We want to know the biaxial strain in the (001) plane for which the mean nearest-neighbour distance of LaMnO3 (Pnma) comes to 2.0530 Å within 0.0004 Å. Calculations with SevenNet-l3i5, carried out in SevenNet 0.13.0, will tell us. The calculations in this exercise can only be run at the following settings: -1.6, -0.8, 0, +0.8 and +1.6 %.

We begin with a run at 0 %, which gives 2.0519 Å. Since the value is too low and stretching a crystal usually moves its atoms apart, there is no need to test settings on the other side. The next run, at +1.6 %, produces 2.0561 Å. Since the results at 0 % and +1.6 % bracket the target, the next run is at +0.8 %, in between, and gives 2.0539 Å. No available setting meets the target of 2.0530 Å. It lies between the results for the neighbouring settings 0 % and +0.8 %, yet both miss it by more than the tolerance allows. Of these, +0.8 % comes closest with 2.0539 Å, while linear interpolation between them places the target at roughly +0.44 %.

For reference, all of these runs are collected in the following table in the order they were made.

| strain (%) | mean nearest-neighbour distance (Å) |
|---|---|
| 0 | 2.0519 |
| 1.6 | 2.0561 |
| 0.8 | 2.0539 |